The question is: what pressure brings the lattice parameter a of Mg3CO (Cmme) to 7.219 Å, to within 0.010 Å? The calculations use PBE in VASP. Only the following settings can be used in a run: 0, 4, 8 and 16 GPa.

Run 1 is at 0 GPa and gives 7.305 Å. The next run uses 4 GPa and gives 7.212 Å. This choice follows from two facts: the value so far is too high, and pressure usually shortens the lattice parameters. This lies within the tolerance around the target, and the search is complete after two runs. Interpolated between the runs, the setting that gives exactly 7.219 Å is about 3.70 GPa.